The target is a bulk modulus of 126.69 GPa ± 6.00 GPa. Among 9 crystals of space group P1, candidates are calculated one by one using PET-MAD-S 1.6 (UPET).

From earlier calculations, the candidates have the following mean nearest-neighbour distances:

```
candidate,mean nearest-neighbour distance (Å)
Ga2InSb3As2P4,2.490
Si2Sn2Se7S,2.292
Zn4Si2GeSnN8,1.854
Al7GaP4N4,2.029
Al4B2P5N,1.943
AlInCu2SeS3,2.322
ZnAu2GeTe2Se2,2.471
HfSi4GeN8,1.757
Cd12TeSeS10,2.558
```

The selection is guided by earlier results for crystals of space group P1: in these, the bulk modulus mostly falls as the mean nearest-neighbour distance rises.

Starting with Ga2InSb3As2P4, the bulk modulus is 45.59 GPa. The last value lies below the target. Moving to a smaller mean nearest-neighbour distance, Al7GaP4N4 (2.029 Å) is calculated, and 128.53 GPa is obtained. As this result lies within tolerance of the target value, this crystal is the one sought.